Take Ti4TaC5 (I4/mmm). We change its biaxial strain in the (100) plane until the density is 6.79 g/cm³, within 0.01 g/cm³. The calculations are PBE, done in SIESTA. The catch is that runs exist for -0.8, 0, +0.8 and +1.6 % and for nothing in between.

Start with 0 %. The value comes out at 6.87 g/cm³. Right now we are too high. From physics, stretching a crystal usually lowers its density. So the next run should use +1.6 %. That run gives 6.71 g/cm³. Draw a straight line through the last two runs. It hits the target at about +0.80 %. The nearest setting we can use is +0.8 %, and it gives 6.79 g/cm³. That result falls inside the tolerance. The search ends here, with three runs in total.

Here are all the runs from above, in the order they were made.

| strain (%) | density (g/cm³) |
|---|---|
| 0 | 6.87 |
| 1.6 | 6.71 |
| 0.8 | 6.79 |